In this example we ask which of 9 crystals that contain yttrium has a volume per atom of 10.37 Å³, within 0.70 Å³. The volume per atom is calculated for one candidate at a time, using optB86b-vdW in VASP 6.6.1. To guide the search we use the mean atomic mass, which is known for each candidate and shown in the following table.

| candidate | mean atomic mass (u) |
|---|---|
| YSb (rock salt) | 105.3 |
| Y2Te2S (P-6m2) | 93.0 |
| YSn3 (Cu3Au type) | 111.3 |
| YAlO3 (cubic perovskite) | 32.8 |
| YN (rock salt) | 51.5 |
| Y2Sc3N5 (I4/mmm) | 38.3 |
| YZn (CsCl type) | 77.1 |
| YRh (CsCl type) | 95.9 |
| LaYV2O8 (I-4) | 38.1 |

Earlier results for crystals that contain yttrium show that those with a higher mean atomic mass mostly have a larger volume per atom. We use this trend to guide our choice.

To begin with, we calculate Y2Te2S and find a volume per atom of 33.42 Å³. The result exceeds the target. Following the rule of thumb, we move to a lower mean atomic mass and calculate YAlO3, whose mean atomic mass is 32.8 u. The result is 10.06 Å³. With this result we have found the crystal we were looking for, and no further candidates need to be examined.